We look among 10 crystals of space group Cmcm for one with a band gap of 3.792 eV, within 0.080 eV. The band gap is calculated for one candidate at a time, with HSE06@PBE in GPAW 26.7.0. The crystal structures were relaxed with PBEsol beforehand. The mean atomic mass is known for every candidate. It is listed below.

| candidate | mean atomic mass (u) |
|---|---|
| SrLi2TaNbO7 | 40.6 |
| CaAgPO4 | 34.7 |
| BaZnSO | 62.7 |
| Na2SO4 | 20.3 |
| NaICl2O2 | 42.1 |
| WMoO6 | 47.0 |
| NaBr | 51.4 |
| MgSeO4 | 27.9 |
| Na2SeO4 | 27.0 |
| Na2TeO4 | 33.9 |

Among crystals of space group Cmcm, those with a higher mean atomic mass mostly have a smaller band gap, according to earlier results. The search uses this trend. We start with Na2SO4. It gives 6.996 eV. This is too high, so a crystal with a higher mean atomic mass is next: WMoO6, with 47.0 u. It gives 1.511 eV. A straight line gives about 35.9 u for the mean atomic mass. Among the remaining crystals, CaAgPO4 (34.7 u) is nearest. The result is 3.740 eV. This crystal is the one sought, and the search stops.